For 10 crystals that contain tin, the question is which one reaches a volume per atom of 28.99 Å³ within 0.70 Å³. One candidate after another is calculated with PET-OMAD-S, using UPET. Known values of the mean atomic mass for all candidates appear in the table below.

| candidate | structure | mean atomic mass (u) |
|---|---|---|
| HfSnO3 | cubic perovskite | 69 |
| Ti2SnPbO6 | P4mm | 52 |
| Si2GeSn3N8 | C2 | 43 |
| MgSn5As4 | P-42m | 92 |
| BaCaZrSnO6 | F-43m | 48 |
| SiGe4Sn | I-4m2 | 73 |
| CsRbSnIBr5 | Imm2 | 96 |
| Sn2Se3S | Fmm2 | 84 |
| Sn5Bi3 | R3m | 153 |
| TiSn3O8 | I-42m | 44 |

For crystals that contain tin, earlier results indicate that the volume per atom is mostly larger where the mean atomic mass is higher. This trend guides the choice.

1. The search starts with Ti2SnPbO6, whose volume per atom is found to be 12.81 Å³.
2. The value is below the target. Moving to a higher mean atomic mass, the search turns to CsRbSnIBr5 (96 u), which gives 35.84 Å³.
3. A linear estimate puts the target at a mean atomic mass of about 83 u. Of the remaining crystals, Sn2Se3S is nearest, at 84 u, and it yields 23.90 Å³.
4. The last two results, on a straight line, point to a mean atomic mass near 89 u. Among the candidates not yet calculated, MgSn5As4 (92 u) lies nearest and gives 29.39 Å³.

This crystal is therefore the one sought, and the search ends.